Which of 8 crystals of three elements has a minimum direct gap of 5.093 eV, within 0.100 eV? The minimum direct gap is calculated for one candidate at a time with PBE+D4 in CP2K. The candidates, with their known mean atomic mass:

| candidate | mean atomic mass (u) |
|---|---|
| In2CdTe4 (I-4) | 121.8 |
| As2Te2Se (R-3m) | 96.8 |
| Al3BN4 (P-43m) | 18.5 |
| Mg3Zn2O5 (C2/m) | 28.4 |
| GaInSe2 (P-6m2) | 85.6 |
| Al2AsP (P3m1) | 40.0 |
| Li2CO3 (C2/c) | 12.3 |
| BiPO4 (P2_1/c) | 50.7 |

In earlier results for crystals of three elements, those with a higher mean atomic mass mostly showed a smaller minimum direct gap. Candidates are chosen with this in mind. The first calculation, of GaInSe2, yields 0.316 eV. To raise the result, Li2CO3, with a lower mean atomic mass of 12.3 u, is calculated next: 5.104 eV. The search ends here, as this crystal fulfils the requirement.